Task: find the biaxial strain in the (0001) plane at which the density of MgSiN2 (R3m) reaches 3.010 g/cm³ within 0.010 g/cm³, using PBE calculations in VASP 6.6.1. The calculations can be run at -1.5, 0, +1.5 and +3 % and at no other setting.

At -1.5 %: 3.092 g/cm³. Because stretching a crystal usually lowers its density, a value that is too high calls for +1.5 %. Result: 2.941 g/cm³. Drawing a straight line through the last two results gives roughly +0.1 %. The closest setting, 0 %, yields 3.015 g/cm³. This matches 3.010 g/cm³ within the tolerance. The search ends after three runs.